I search 13 crystals that contain germanium for a mean nearest-neighbour distance of 1.641 Å, allowing 0.040 Å. One candidate at a time, I compute the mean nearest-neighbour distance with PET-MAD-S 1.6 in UPET. The table lists the mean atomic mass, which I already have for all candidates.

```
candidate     structure  mean atomic mass (u)
SiGeO4               C2                  27.5
Si5GeP8              Pm                  32.9
GeSnPb2             R3m                 151.4
Si5Ge5Sn2C2         R3m                  54.6
Ge5Sn4C             R3m                  85.0
HfSi5Ge6           P3m1                  62.9
AlGePbH            P3m1                  77.0
IrRuGe2          Pmn2_1                 109.6
W5Si7Ge3           Fmm2                  88.9
GeSnPb2            P3m1                 151.4
Cd2Ag4GeSnS8         Pm                  69.0
Si9Ge2PbC12        P3m1                  31.2
ScInGeTe4          Cccm                 106.1
```

Earlier results for crystals that contain germanium show that those with a higher mean atomic mass mostly have a larger mean nearest-neighbour distance. I use this to choose the next candidate.

For W5Si7Ge3, my first candidate, I obtain 2.600 Å. The value is too high, so the next candidate is SiGeO4, with a lower mean atomic mass of 27.5 u. It yields 1.642 Å. This crystal meets the requirement, and the search ends.